Goal: the biaxial strain in the (0001) plane that brings the Fermi velocity of Al2Cu (P-3m1) to 10.22 ×10⁵ m/s, within 0.04 ×10⁵ m/s. Each run is a calculation with WC in GPAW. The setup allows runs at -2, -1, 0 and +1 %, with no settings in between or beyond these.

I start at 0 %, which gives 10.55 ×10⁵ m/s. That is higher than wanted. A second run at -1 %, to find the direction, gives 10.79 ×10⁵ m/s. A straight line through the last two runs reaches the target at about +1.4 %. The nearest available setting is +1 %, which gives 10.22 ×10⁵ m/s. The result is within the tolerance, so no further runs are needed. The search took three runs in total.